Goal: a density of 3.83 g/cm³ (within 0.01 g/cm³) for KZnAs (P6_3/mmc), reached by changing the strain along [0001] under uniaxial stress. Calculations were done with PBEsol in GPAW. Runs were only possible at 0, +1.2, +2.4 and +3.6 %.

Starting at 0 %, we obtained 3.87 g/cm³. Because stretching a crystal usually lowers its density and the last result was too high, the next setting followed directly: +1.2 %. Its run gave 3.83 g/cm³. The value was within the tolerance, so we stopped after two runs.